The task is to find the biaxial strain in the (100) plane at which the mean nearest-neighbour distance of HfPtSe4 (P2/m) reaches 2.5588 Å, within 0.0006 Å. SevenNet-0+D3(BJ) calculations in SevenNet 0.13.0 provide the answer. We can run calculations only at -2.4, -1.2, 0, +1.2 and +2.4 %.

A first calculation at 0 % returns 2.5616 Å. The current result is too high, and stretching a crystal usually moves its atoms apart. The search therefore tries −2.4 % next and obtains 2.5565 Å. The linear estimate from the last two runs puts the target near −1.3 %. We run the closest setting, −1.2 %, and get 2.5586 Å. That result meets the tolerance, and the search ends after three runs.